At which biaxial strain in the (001) plane does the density of LaNbSe4 (I4_1/a) come to 5.309 g/cm³, within 0.006 g/cm³? This was determined from PET-MAD-S 1.6 calculations in UPET 0.3.1. Within this study, runs can be made at -3, -2, -1 and 0 % and at no other setting.

Starting from -1 %, we obtain 5.354 g/cm³.

At this stage the result was too high. It is known that stretching a crystal usually lowers its density, so 0 % was chosen next, giving 5.312 g/cm³. The result agrees with the target of 5.309 g/cm³ within the tolerance, so the search stopped here.